The question now is at which thickness of a film with (111) faces the band gap of Mg2C (antifluorite) reaches 1.00 eV, to within 0.01 eV. I answer it with r2SCAN calculations in the unnamed code. Runs are possible at 9.4, 12.5, 15.7 and 18.8 Å, and at no other settings.

At 9.4 Å I obtain 0.87 eV. My first run used a setting at one end of the range, and the value came out too low. That leaves settings on one side only, so I try 15.7 Å next, which gives 1.09 eV. The target lies between the results at 9.4 Å and 15.7 Å, so I try 12.5 Å, which lies between the two. It gives 1.00 eV. This is near enough to 1.00 eV, and the search is finished.